Among 11 crystals of space group P4/mbm that contain tin, we want the one whose lattice parameter a lies within 0.1000 Å of 7.9985 Å. We calculate the lattice parameter a for one candidate at a time with PBEsol, using VASP 6.6.1. The candidates and their known mean atomic mass are listed below.

<table>
<tr><th>candidate</th><th>mean atomic mass (u)</th></tr>
<tr><td>SrSnO3</td><td>51</td></tr>
<tr><td>Sr2ZrSnO6</td><td>48</td></tr>
<tr><td>Sr2RuSnO6</td><td>49</td></tr>
<tr><td>Pr2Ge2Sn</td><td>109</td></tr>
<tr><td>Lu2Pd2Sn</td><td>136</td></tr>
<tr><td>Pr2SnPb2</td><td>163</td></tr>
<tr><td>Pr2Au2Sn</td><td>159</td></tr>
<tr><td>CsSnI3</td><td>126</td></tr>
<tr><td>Sr2TiSnO6</td><td>44</td></tr>
<tr><td>Sc2Ni2Sn</td><td>65</td></tr>
<tr><td>Sr2HfSnO6</td><td>57</td></tr>
</table>

For crystals of space group P4/mbm that contain tin, previous results indicate that the lattice parameter a mostly rises with the mean atomic mass: a higher mean atomic mass tends to mean a larger lattice parameter a. The choice of candidate follows this trend. First up is Sr2RuSnO6, with a calculated lattice parameter a of 5.5242 Å. Since the value is too low, the next choice is Pr2Au2Sn, whose mean atomic mass of 159 u is higher. It yields 7.9632 Å. This is close enough to the target, and the search among the candidates ends here after two runs.